The task was to find the biaxial strain in the (001) plane that brought the density of Ga6Sb5As (Cm) to 5.428 g/cm³, within 0.008 g/cm³. Calculations were done with r2SCAN in VASP. Only the settings -1, -0.5, 0, +0.5 and +1 % were accessible to the calculations.

Starting at +1 %, we obtained 5.406 g/cm³.

The value was too low. Since stretching a crystal usually lowers its density, the next run used +0.5 %, which gave 5.447 g/cm³. The target of 5.428 g/cm³ fell between the results of two adjacent settings, +0.5 % and +1 %. Neither was within the tolerance, so the search found no setting. The closest result, 5.447 g/cm³, came from +0.5 %. A linear estimate placed the target near +0.73 %.